Band gap of crystals that contain barium and selection of a candidate

A crystal with a band gap of 3.28 eV, within a tolerance of 0.20 eV, is sought among 12 crystals that contain barium. Calculations are performed one crystal at a time, with PBEsol in VASP 6.6.1. The following values of formation energy were taken from earlier calculations on the candidates.

| candidate | structure | formation energy (eV/atom) |
|---|---|---|
| BaSrMgTeO6 | F-43m | -2.43 |
| BaSr2PbHF7 | Pm | -3.13 |
| BaSrC4S4N4 | C2 | -0.48 |
| Ba2TaAlO6 | P4/mmm | -3.06 |
| BaFe4Sb12 | Im-3 | -0.26 |
| BaCaF4 | R-3m | -3.86 |
| BaSrScNbO6 | R3 | -3.25 |
| Ba3Se2S | Immm | -2.09 |
| BaCaPd4Bi4 | I4/mmm | -0.43 |
| Ba2CuMoSe6 | I4/m | -0.89 |
| Ba3Sn2 | P4_32_12 | -0.71 |
| BaTiO3 | P2_1/m | -3.18 |

The choice of candidates is guided by earlier results for crystals that contain barium, in which a higher formation energy mostly goes with a smaller band gap.

The search begins with BaCaPd4Bi4, giving 0.00 eV. As the last result is too low, BaSrMgTeO6, with a lower formation energy (-2.43 eV/atom), was calculated next and gave 2.27 eV. A linear estimate from the last two points places the target near a formation energy of -3.32 eV/atom. The closest remaining candidate is BaSrScNbO6, at -3.25 eV/atom, which yielded 2.92 eV. Joining the last two results by a straight line, the target corresponds to a formation energy of approximately -3.70 eV/atom. The calculation for BaCaF4, the nearest remaining candidate at -3.86 eV/atom, gave 6.37 eV. After four runs, the search was concluded. According to the guiding rule and the values computed so far, a suitable crystal would be expected to have a formation energy in the range from -3.86 eV/atom to -3.25 eV/atom. None of the remaining candidates lies in this range. Of the crystals examined, BaSrScNbO6 came closest, with 2.92 eV.